Target lattice parameter c of MgZnO2 (P-6m2) reached through the pressure

Calculations with PET-OMat-S in UPET 0.3.1 are used to find the pressure at which MgZnO2 (P-6m2) has a lattice parameter c of 4.290 Å, to within 0.002 Å. No settings other than 0, 1.5, 3 and 4.5 GPa were considered in the runs.

The first calculation, at 0 GPa, results in 4.338 Å. The result is too high, and pressure usually shortens the lattice parameters. The next setting is therefore 3 GPa, for which 4.304 Å is obtained. A linear estimate from the last two runs places the target at about 4.2 GPa, so the nearest available setting, 4.5 GPa, is used. It gives 4.289 Å. The target of 4.290 Å is met at 4.5 GPa, with 4.289 Å, after three runs.